Among 11 crystals that contain fluorine, we searched for one with a band gap of 1.9 eV, within 0.3 eV, calculating the band gap with PBE+D3(BJ) in CP2K 2026.2 for one candidate at a time. Prior to these calculations, the structures were relaxed with PBEsol.

Each candidate is listed below together with its known mean atomic mass.

```
candidate	structure	mean atomic mass (u)
NaAgF2	P4/mmm	42
SrCaF4	P4/mmm	34
K2TlAgF6	Fm-3m	50
ZnF2	rutile	34
SrPbF4	P4/mmm	62
SrMgF4	P4/mmm	31
Cu2OF2	I4_1/amd	36
AlF3	ReO3 type	21
LiAgF4	P2_1/c	32
Mg3CdH2F6	C2/m	25
LaTeF	P4/nmm	95
```

The selection relied on a trend observed earlier for crystals that contain fluorine: where the mean atomic mass was higher, the band gap was mostly smaller. We began with K2TlAgF6, which gave 0.2 eV. The result fell short of the target, so a candidate with a lower mean atomic mass was calculated next. For Cu2OF2, with 36 u, the result was 0.0 eV. With Cu2OF2, the result moved in the wrong direction, which indicated that the mean atomic mass was not all that counted. Further candidates were calculated. Since the value fell short of the target, the next candidate was chosen with a lower mean atomic mass. The calculation for AlF3 (21 u) yielded 7.5 eV. A linear estimate based on the last two results gave a mean atomic mass of about 32 u. The candidate LiAgF4, with 32 u, was closest and resulted in 1.8 eV. The search among crystals ended here, as this candidate matched the target within the tolerance.